Which of 13 crystals of four elements has a mean nearest-neighbour distance of 1.8015 Å, within 0.0300 Å? To find out, the mean nearest-neighbour distance is calculated for one candidate at a time with PBEsol in VASP.

Below, the candidates are listed together with their mean atomic mass, which is already known.

| candidate | structure | mean atomic mass (u) |
|---|---|---|
| Ca3Ag3As2P | P-6 | 69.41 |
| CdAu2GeTe4 | Amm2 | 136.17 |
| Cd2Sn2As3P | C2 | 89.75 |
| La2Lu2N3F3 | Pm | 72.68 |
| AlGa2SbP4 | P-4m2 | 51.51 |
| AgPdPt4Sn2 | R3m | 154.00 |
| V2ZnCdO7 | C2/m | 35.61 |
| V3Ag2TeS6 | P-62m | 57.38 |
| Al3PtRhRu | P4mm | 80.00 |
| Hf3Ti3CN5 | P2/m | 63.43 |
| Zn2SnPb2S5 | R3m | 82.42 |
| Rb4ZnAsP | R3m | 73.31 |
| LaYTa2O8 | Cm | 59.81 |

Since earlier results for crystals of four elements show that a higher mean atomic mass mostly goes with a larger mean nearest-neighbour distance, the mean atomic mass of each candidate serves as a guide in choosing which one to try.

The search begins with Zn2SnPb2S5, which yields 2.6692 Å. Because the last value is too high, the next candidate should have a lower mean atomic mass. AlGa2SbP4, at 51.51 u, is chosen and yields 2.4045 Å. That result is too high, so a crystal with a lower mean atomic mass comes next: V2ZnCdO7, whose mean atomic mass is 35.61 u. It gives 1.7895 Å. Because this result meets the target of 1.8015 Å within the tolerance, this crystal is the one the search was after.